Search over shear strain between [001] and [110] for a target Fermi velocity of NiSi2 (fluorite)

Runs with PBE in GPAW 26.7.0 were carried out on NiSi2 (fluorite) to find the shear strain between [001] and [110] that gives a Fermi velocity of 6.692 ×10⁵ m/s, within 0.020 ×10⁵ m/s. Runs are possible at 0, +1.8, +3.6 and +5.4 % and at no other settings.

A first run was made at 0 %, giving 6.861 ×10⁵ m/s. Since the first run, at an extreme setting, gave a value that was too high, the settings on one side only are left. The next run is made with +1.8 %, giving 6.704 ×10⁵ m/s. This agrees with the target of 6.692 ×10⁵ m/s within the tolerance. The search is therefore completed, after two runs.